Poisson's ratio of BN (zinc blende) as a function of share of B replaced by Ga

For BN (zinc blende), which share of B replaced by Ga gives a Poisson's ratio of 0.200 within 0.006? Calculations with PET-OMAD-S in UPET 0.3.1 decide. The admissible settings are 0, 25, 50, 75 and 100 %, and no others.

First result, at 100 %, is 0.265. Since the first run already sat at an end of the range and came out too high, every remaining candidate lies on one side of it. Next: 50 %. Result: 0.230. By a straight line through the last two points, the target lies at about 7 %. Next run at 0 %, the nearest possible setting, gives 0.146. The linear estimate is about 32 %, and the nearest setting available is 25 %. It gives 0.203. This is within the tolerance, and the search ends.